Which of 14 crystals that contain tantalum has a density of states near the Fermi level of 0.392 states/eV per atom, within 0.040 states/eV per atom? The density of states near the Fermi level is calculated with revPBE in GPAW 26.7.0, one candidate at a time. All calculations used structures relaxed earlier with PBE. The candidates and their known mean atomic mass are as follows.

```
candidate	mean atomic mass (u)
TaGaGeC (R3m)	84
HfTaW (Imma)	181
TaWC2 (R-3m)	97
Zr3Ta3Sb2 (Pmm2)	133
Sr2TaBiO6 (P4/mmm)	66
Ba2TaFeO6 (P4/mmm)	61
TaNb2P3 (Immm)	77
Ba2TiTaO6 (P4/mmm)	60
Ta2Cu (P4/mmm)	142
TiTaSi3Ge (C2)	64
TaVSe5 (I4mm)	90
TiTa3 (Cmmm)	148
TaNbC2 (R-3m)	74
TaSiSnC (Pmm2)	85
```

Earlier results for crystals that contain tantalum show that a higher mean atomic mass mostly goes with a higher density of states near the Fermi level. This guides the choice of candidates. For HfTaW, the first candidate, the density of states near the Fermi level is 1.105 states/eV per atom. The value lies above the target, so Zr3Ta3Sb2 is chosen for its lower mean atomic mass, 133 u. It yields 1.176 states/eV per atom. Contrary to the rule of thumb, the result for Zr3Ta3Sb2 moved away from the target, which shows that mean atomic mass is not all that counts. Since the value is too high, I choose a crystal with a lower mean atomic mass, namely Sr2TaBiO6 at 66 u. Its result is 0.094 states/eV per atom. The last two results, joined by a straight line, suggest a mean atomic mass of about 84 u. The nearest candidate still available is TaGaGeC at 84 u. It gives 0.384 states/eV per atom. That is close enough to the target, and this crystal is the one looked for.